# A search for a wanted volume per atom among crystals of space group R3m

Which of 13 crystals of space group R3m has a volume per atom of 21.67 Å³, within 0.90 Å³? Calculations in CP2K with PBE answer this, one candidate after another.

We know the mean atomic mass of each candidate in advance. The table shows these values.

| candidate | mean atomic mass (u) |
|---|---|
| HfSiGe2 | 87.96 |
| Si9Pb | 46.00 |
| Ga7As3P4 | 59.77 |
| AlIn4As2P3 | 72.90 |
| TaMoCN | 75.73 |
| Ge2SnPb2 | 135.67 |
| AgInTe2 | 119.47 |
| Al2SbAs | 62.66 |
| GePb2C | 124.76 |
| Al4InSb5 | 83.15 |
| Al4SnC2 | 35.81 |
| InCuSe2 | 84.08 |
| TiNb3WC5 | 57.05 |

We use a rule from earlier results for crystals of space group R3m. In these crystals, the volume per atom mostly rises with the mean atomic mass. So a higher mean atomic mass points to a larger volume per atom. The first candidate is AlIn4As2P3. Its volume per atom comes out at 26.66 Å³. The value is too high. We therefore choose a crystal with a lower mean atomic mass. That crystal is Ga7As3P4, with 59.77 u. It gives 22.25 Å³. The result lies within the tolerance. So this is the crystal sought.